Among 8 films that contain zinc, one with a band gap of 1.672 eV, within 0.050 eV, was sought. Each candidate was calculated in turn with PBEsol in Quantum ESPRESSO 7.5. The mean nearest-neighbour distance of each candidate was known from earlier calculations and is listed below.

| candidate | crystal structure | film | mean nearest-neighbour distance (Å) |
|---|---|---|---|
| ZnPbS2(11-20) | R3m | 7.8 Å | 2.39 |
| Nb3Zn2(001) | – | 8 Å, Zn at the surface | 2.78 |
| Zn3CdO4(010) | Cm | 5.0 Å | 1.93 |
| ZnO(10-10) | wurtzite | 5.6 Å | 1.87 |
| ZnSe(110) | zinc blende | 12.0 Å | 2.40 |
| MgZn2P2(11-20) | P-3m1 | 9.8 Å | 2.43 |
| ZnCdHgTe3(100) | Imm2 | 6.7 Å | 2.70 |
| ZnCd2SeS2(100) | I-4m2 | 8.1 Å | 2.41 |

The choice of the next candidate was guided by earlier results for films that contain zinc: in these, a larger mean nearest-neighbour distance was mostly found together with a smaller band gap. ZnCd2SeS2(100) was taken as the first candidate. Its band gap was 1.499 eV. This was too low, so a crystal with a smaller mean nearest-neighbour distance came next: ZnPbS2(11-20), with a mean nearest-neighbour distance of 2.39 Å. It gave 1.706 eV. This was the crystal that had been looked for, and the search ended after two runs.